The density of Te (P3_221) was to be brought to 6.68 g/cm³, within 0.01 g/cm³, by choosing the biaxial strain in the (0001) plane. Each run used PBE+D3(BJ) in VASP. Runs were possible only at -2.25, -1.5, -0.75 and 0 %.

Run 1 was made at -2.25 % and gave 6.80 g/cm³. The last value came out too high. As stretching a crystal usually lowers its density, the appropriate side was clear, and -1.5 % produced 6.74 g/cm³. A straight line through the last two runs reached the target at about -0.75 %. The nearest available setting, -0.75 %, gave 6.68 g/cm³. This was close enough to 6.68 g/cm³ to end the search. In total it took three runs.